### Tuning the film height of TaS2 (single layer) by biaxial strain in its plane

Search for the biaxial strain in its plane that brings the film height of TaS2 (single layer) to 3.04 Å, within 0.01 Å. The values are calculated with PBEsol+SOC in VASP 6.6.1. The set of possible settings is fixed. It consists of 0, +1, +2 and +4 %.

First run: 0 %, giving 3.12 Å.

The first run used a setting at one end of the range. Its result was too high. Only settings on one side remain. The next run uses +2 % and gives 3.08 Å.

Draw a straight line through the last two results. It meets the target at roughly +4.0 %. Next run: +4 %, giving 3.04 Å.

The tolerance is met. The search stops here.